The following runs, performed with PBEsol in VASP, seek the pressure that brings the density of TaVO5 (Pm) to 6.293 g/cm³, with a tolerance of 0.020 g/cm³. Calculations are available only at the following settings: 0, 1.5, 3, 4.5 and 6 GPa.

A first calculation at 0 GPa returns 5.999 g/cm³.

So far the result is too low. It is known that pressure raises the density. The search therefore moves to 1.5 GPa, which yields 6.100 g/cm³.

The straight line defined by the last two runs meets the target at approximately 4.4 GPa. The next run is therefore made at 4.5 GPa, the nearest available setting, giving 6.287 g/cm³.

The result is within the tolerance, so no further run is needed. In total, three runs were made.